### Target ionisation energy of AlAs (wurtzite): scan over thickness of a film with (11-20) faces

The question was at which thickness of a film with (11-20) faces the ionisation energy of AlAs (wurtzite) would come to 5.29 eV, with a tolerance of 0.02 eV. Calculations with PBE in Quantum ESPRESSO were used to answer it. The geometries came from an earlier relaxation with PBEsol. The available settings were 4, 8, 12 and 16 Å, and no runs were made at other values.

The search began with a run at 8 Å and a result of 5.50 eV. The value was above the target. Since a single run gave no direction, we tried 16 Å next, which gave 5.30 eV. This was within the tolerance, and the search ended there.